# Finding the biaxial strain in the (0001) plane that gives LiBiO3 (R-3c) the band gap we want

Our task is to find the biaxial strain in the (0001) plane at which LiBiO3 (R-3c) has a band gap of 1.131 eV, within 0.009 eV. We shall do this by running mBJ calculations in VASP. These calculations start from crystal structures that had been relaxed with another method, namely PBE. Each calculation has to use one of the settings listed here: -2, -1, 0, +1 and +2 %.

Starting at -2 %, we obtain 1.214 eV. Our first run sat at one end of the range of settings, and the value it gave was too high. The only way forward is towards the other end, so we try -1 % next and obtain 1.173 eV. The last two runs define a straight line, which crosses the target near 0.0 %. The closest setting on offer is 0 %. It gives 1.131 eV. That falls within the tolerance, and the search is complete.

The runs discussed above are collected in the table below, in the order in which they were carried out.

```
strain (%)	band gap (eV)
-2	1.214
-1	1.173
0	1.131
```